The band gap of HfO2 (P4_2/nmc) was calculated with VASP 6.6.1 at the PBEsol level for several values of the share of Hf replaced by Zr, until a value of 3.98 eV was reached within 0.03 eV. Only the settings 0, 25, 50, 75 and 100 % could be sampled in the calculations.

The first calculation, performed at 25 %, yielded 4.39 eV.

The value was too high. To establish the direction of the change, a further run was carried out at 0 %, which gave 4.58 eV.

A linear estimate based on the last two results places the target near 79 %. The closest available setting is 75 %, at which 4.09 eV was obtained.

A straight line through the last two runs reaches the target at about 92 %. The nearest available setting, 100 %, gave 3.98 eV.

The target of 3.98 eV is thus met within the tolerance, and the search was concluded after four runs.